### Matching a target transverse speed of sound within crystals of space group Pmmm

The aim is to find, among 13 crystals of space group Pmmm, a crystal whose transverse speed of sound is within 0.1 km/s of 2.1 km/s. Each candidate is calculated in turn with PET-MAD-S 1.6 in UPET. The volume per atom of each candidate, known from earlier calculations, is listed below.

| candidate | volume per atom (Å³) |
|---|---|
| CdHg2SnTe4 | 29.253 |
| ZnAgPt2 | 15.354 |
| ZnCu2Hg | 14.289 |
| CaZn2BiP | 23.361 |
| Ta3Mo5 | 16.491 |
| ZnGaCuSb2 | 21.207 |
| TaVSi2 | 14.234 |
| TiVSi2 | 13.575 |
| YScIn2N4 | 12.838 |
| ZrVSi2 | 15.535 |
| Ru3WO8 | 10.667 |
| TaNbW2 | 16.894 |
| HfVSi2 | 15.137 |

Since earlier results for crystals of space group Pmmm show that a larger volume per atom mostly goes with a lower transverse speed of sound, the choice follows this trend.

We start with TiVSi2, whose transverse speed of sound comes out as 3.8 km/s. Too high. The next candidate has a larger volume per atom: CaZn2BiP, at 23.361 Å³, gives 2.2 km/s. The search therefore ends here, with this crystal as the one sought.